The task is to find the strain along [001] under uniaxial stress at which FeCoNiPt (Pmmm) has a transverse strain of 0.42 %, within 0.06 %, using PET-OMat-S in UPET. Calculations are available only at the following settings: -1.6, -0.8, +0.8 and +1.6 %.

Starting at -1.6 %, the value comes out as 0.58 %. The result is too high, and because a crystal that is stretched in one direction usually shrinks across it, the next setting is +0.8 %. It yields -0.27 %. A linear estimate from the last two runs points to about -1.15 %. The closest setting available is -0.8 %, which gives 0.28 %. Between the adjacent settings -1.6 % and -0.8 % the result passes through 0.42 %, but neither setting gives a value within the tolerance. The best available choice is -0.8 %, at 0.28 %. The target would be reached at about -1.17 % on a straight line between the two results.